The question taken up next concerns HfAl3 (I4/mmm): which biaxial strain in the (110) plane gives it a volume per atom of 17.69 Å³, to within 0.04 Å³? It is settled by calculations with PET-OMat-S in UPET. Calculations are available at 0, +1, +2 and +3 % and at no other settings.

At 0 %, the starting point, the result is 17.16 Å³. With the current result too low, the next step follows from the fact that stretching a crystal usually gives it more volume. That step is +1 %, and its value is 17.42 Å³. The linear estimate from the last two runs is about +2.0 %, and the nearest available setting, +2 %, yields 17.69 Å³. The target of 17.69 Å³ is thereby met within the tolerance, after three runs in all.